Finding a suitable effective electron mass among crystals of three elements

The aim is to find, among 12 crystals of three elements, a crystal with an effective electron mass of 0.435 mₑ, allowing 0.030 mₑ. Calculations with r2SCAN in VASP 6.6.1 are done for one candidate after another. The structures used here had previously been relaxed with PBE. Earlier calculations give the band gap of each candidate, as listed in the following table.

| candidate | structure | band gap (eV) |
|---|---|---|
| HfSiO4 | R-3m | 5.321 |
| Pb2TeS | Pm | 0.715 |
| HfGeO3 | Amm2 | 2.831 |
| LiBiO2 | P6_3/mmc | 0.879 |
| YTaO4 | I4_1md | 3.762 |
| MgZn4O5 | R3m | 1.372 |
| LaLuO3 | I4/mcm | 3.457 |
| InB3N4 | P-6m2 | 0.374 |
| Ba3SrO4 | Pm-3m | 2.516 |
| LuYO3 | P-3m1 | 4.747 |
| Sr2SeO | R-3m | 2.407 |
| AlIn3As4 | P-43m | 0.468 |

Earlier results for crystals of three elements show that those with a larger band gap mostly have a larger effective electron mass. This trend guides the choice among the candidates. We begin with LuYO3, for which the calculation gives 0.839 mₑ. Being above the target, this result leads us to Ba3SrO4, which has a smaller band gap of 2.516 eV. The calculation returns 0.485 mₑ. From a linear estimate based on the last two results, the target should lie at a band gap near 2.201 eV. The nearest remaining candidate, Sr2SeO at 2.407 eV, gives 0.462 mₑ. The search thus ends with this crystal, which matches the target of 0.435 mₑ within the tolerance. In total it took three runs.